Finding the strain along [0001] under uniaxial stress that gives Zr2Hf2C3N (R3m) the wanted volume per atom

We seek the strain along [0001] under uniaxial stress at which Zr2Hf2C3N (R3m) attains a volume per atom of 12.72 Å³ to within 0.01 Å³, determining it through PBE calculations in VASP. It should be kept in mind that the available settings are limited to -0.75, 0, +0.75 and +1.5 %.

Starting at 0 %, one obtains 12.61 Å³. The result so far was too low, and since stretching a crystal usually gives it more volume, the next run used +0.75 %, which gave 12.67 Å³.

On a linear estimate the target lies at about +1.38 %, and at +1.5 %, the nearest setting available, one obtains 12.72 Å³. This value is within the tolerance of the target, so no further runs were needed, and the search was complete after three runs.